**Picking out one of the crystals that contain magnesium by its minimum direct gap**

Our goal is a minimum direct gap of 3.16 eV, within 0.10 eV, among 9 crystals that contain magnesium. We compute the minimum direct gap of one candidate after another with PBE in SIESTA. Before these calculations, we relax the crystal structures with PBEsol. We already know the mean atomic mass of every candidate, as the table shows.

```
candidate   structure  mean atomic mass (u)
Mg2Zn2Te3S         Pm                  74.3
MgTiAu2Ge2        R3m                 101.9
Mg5TeSe2S2       I4mm                  47.1
SrMgO2           Pnma                  36.0
LaMg2TaO6        C2/m                  46.4
MgZnGa4O8       F-43m                  35.5
MgSc4CdSe8      F-43m                  67.7
CaMgSi2O6         R-3                  21.7
MgZn5O6            R3                  37.3
```

For crystals that contain magnesium, earlier results link a higher mean atomic mass to a smaller minimum direct gap in most cases. We let this steer the search.

1. For Mg5TeSe2S2, our first candidate, the minimum direct gap is 1.83 eV.
2. Too low. A lower mean atomic mass should help, so we try CaMgSi2O6 (21.7 u) and get 5.33 eV.
3. We fit a straight line to the last two results and read off a mean atomic mass of about 37.4 u. Next is MgZn5O6, whose mean atomic mass of 37.3 u is closest. It gives 1.36 eV.
4. Joining the last two results with a straight line, we expect the target near a mean atomic mass of 30.2 u. The nearest candidate left is MgZnGa4O8, with 35.5 u. It yields 3.09 eV.

This crystal meets the requirement, and we end the search.